We want to find, among 10 crystals of three elements, one whose elastic constant C11 is 498.3 GPa to within 10.0 GPa. Each candidate is calculated in turn with LDA in GPAW.

Below is the volume per atom of every candidate as obtained in earlier calculations.

| candidate | volume per atom (Å³) |
|---|---|
| NbSiC2 (P-4m2) | 11.969 |
| PbClF (P4/nmm) | 18.896 |
| BaLiBi (P6_3/mmc) | 31.181 |
| V2CO (R-3m) | 8.765 |
| BaCa2Bi2 (P-3m1) | 37.973 |
| MnCrGe2 (Heusler) | 12.256 |
| BaTiO3 (cubic perovskite) | 12.290 |
| LuZnSn (half-Heusler) | 21.164 |
| HfPI (P3m1) | 25.213 |
| Al2AsP (P-4m2) | 21.196 |

Since earlier results for crystals of three elements show that those with a larger volume per atom mostly have a lower elastic constant C11, we let the volume per atom guide which candidate comes next.

Starting with NbSiC2, the elastic constant C11 is 357.0 GPa. Because the result is too low, we choose V2CO next, whose volume per atom of 8.765 Å³ is smaller. Its value is 496.9 GPa. That matches the target of 498.3 GPa closely enough, and this crystal is the one the search was after.